### Looking through crystals that contain germanium for a set shear modulus

Here are 13 crystals that contain germanium. We want one whose shear modulus comes to 53.61 GPa, within 3.00 GPa. Candidates are calculated one after another with PET-MAD-S 1.6 in UPET 0.3.1. The volume per atom of every candidate is known from previous calculations. Here they are.

| candidate | volume per atom (Å³) |
|---|---|
| Si12Ge3Sn (Cm) | 21.42 |
| Li2MoGeSe6 (R-3) | 20.22 |
| Si9Ge (Cm) | 20.40 |
| ZrTiGe2 (Amm2) | 17.51 |
| Si2Ge3Pb5 (Cm) | 31.28 |
| ZrWGe4O8 (P2/m) | 14.39 |
| Zr2Si3GeN8 (R3m) | 10.40 |
| Si5Ge6Sn (P3m1) | 22.53 |
| Ge3Sn3P5N3 (P-6) | 20.33 |
| Si6GeSn3C2 (P3) | 19.19 |
| TiPtGe2 (Pmn2_1) | 16.72 |
| ZrTaSi2Ge2 (P2) | 16.19 |
| GeSn5N8 (R-3m) | 12.65 |

Earlier results for crystals that contain germanium show a pattern. Those with a larger volume per atom mostly have a lower shear modulus. That helps steer the search.

The search opens with GeSn5N8. Its shear modulus is 106.96 GPa. This is above the target. A candidate with a larger volume per atom should help, and Si5Ge6Sn has one, at 22.53 Å³. Its result is 41.78 GPa. A linear estimate from the last two results points to a volume per atom near 20.74 Å³. The closest remaining candidate is Si9Ge, with 20.40 Å³. Its result is 54.36 GPa. This crystal is the one the search was looking for.